Using PBEsol in VASP 6.6.1, I search for the biaxial strain in the (001) plane that gives Li3Mn3SbO8 (C2/m) a mean nearest-neighbour distance of 1.992 Å, with a tolerance of 0.001 Å. The workflow only runs at a fixed set of settings, so I can choose among 0, +1.2, +2.4 and +3.6 % and no other values.

The first run, at 0 %, gives 1.987 Å. The value so far is too low. Since stretching a crystal usually moves its atoms apart, I moved to +2.4 %, which gave 1.997 Å.

Drawing a straight line through the last two points, I expect the target at about +1.2 %. The run at +1.2 %, the nearest setting, gives 1.992 Å. This result is close enough to the target of 1.992 Å, and I end the search after three runs.